### Effect of strain along [110] under uniaxial stress on the uniaxial stress of SiGeSn2 (P-4m2)

To find the strain along [110] under uniaxial stress that gives SiGeSn2 (P-4m2) a uniaxial stress of 0.375 GPa (within 0.050 GPa), we ran a series of PET-OMAD-S calculations in UPET. For this question, the choice is limited to -1, -0.5, +0.5 and +1 %, since those are the only settings at which runs are possible.

Run 1 is at −0.5 % and yields −0.252 GPa. At this point the result is too low. It is known that more stretching needs more tensile stress. Following that, the next run uses +0.5 %, and the value there is 0.260 GPa. The last change helped but fell short. Pushing on to +1 % yields 0.532 GPa. The target of 0.375 GPa is bracketed by +0.5 % and +1 %, two neighbouring settings, and no available setting hits it within the tolerance. We report +0.5 % as the closest, at 0.260 GPa. Drawing a straight line between the two results gives a crossing at about +0.71 %.